Which of the 10 arsenic-doped crystals that contain sulfur has a maximum gap near the Fermi level within 0.020 eV of 0.251 eV? I calculated the candidates in turn with PBE+D3(BJ), using GPAW 26.7.0. For each candidate, the distance to the site's neighbours from earlier calculations is as follows.

```json
[
  {"candidate": "MoS2", "crystal structure": "P6_3/mmc", "defect": "As-doped, cell of 24 atoms", "mean distance to neighbours (Å)": 2.53},
  {"candidate": "WSeS", "crystal structure": "P-6m2", "defect": "As-doped, cell of 36 atoms", "mean distance to neighbours (Å)": 2.54},
  {"candidate": "W2SeS3", "crystal structure": "P3m1", "defect": "As-doped, cell of 24 atoms", "mean distance to neighbours (Å)": 2.55},
  {"candidate": "Mo4Se3S5", "crystal structure": "P3m1", "defect": "As-doped, cell of 36 atoms", "mean distance to neighbours (Å)": 2.53},
  {"candidate": "GaIn3Se2S2", "crystal structure": "R3m", "defect": "As-doped, cell of 32 atoms", "mean distance to neighbours (Å)": 2.61},
  {"candidate": "WMoS4", "crystal structure": "R3m", "defect": "As-doped, +1% biaxial strain in the (0001) plane, cell of 24 atoms", "mean distance to neighbours (Å)": 2.54},
  {"candidate": "GaS", "crystal structure": "R-3m", "defect": "As-doped, +2.4% biaxial strain in the (0001) plane, cell of 64 atoms", "mean distance to neighbours (Å)": 2.43},
  {"candidate": "Ga4SeS3", "crystal structure": "P3m1", "defect": "As-doped, cell of 32 atoms", "mean distance to neighbours (Å)": 2.41},
  {"candidate": "SnSeS", "crystal structure": "P3m1", "defect": "As-doped, cell of 36 atoms", "mean distance to neighbours (Å)": 2.70},
  {"candidate": "WMoTeS3", "crystal structure": "P3m1", "defect": "As-doped, cell of 24 atoms", "mean distance to neighbours (Å)": 2.56}
]
```

For arsenic-doped crystals that contain sulfur, previous results indicate that the distance to the site's neighbours and the maximum gap near the Fermi level tend to move in opposite directions: where the distance to the site's neighbours is larger, the maximum gap near the Fermi level is mostly smaller. This informs the order of candidates.

The first candidate is As-doped WSeS, with a calculated maximum gap near the Fermi level of 0.320 eV.

That is too high, so the next candidate should have a larger distance to the site's neighbours: As-doped W2SeS3, at 2.55 Å. It gave 0.493 eV.

This result for As-doped W2SeS3 runs against the expected trend, so the distance to the site's neighbours cannot be relied on entirely. Since the result is above the target, I chose a crystal with a larger distance to the site's neighbours, namely As-doped SnSeS (2.70 Å), which gave 0.242 eV.

The result agrees with 0.251 eV, which identifies this crystal as the one sought.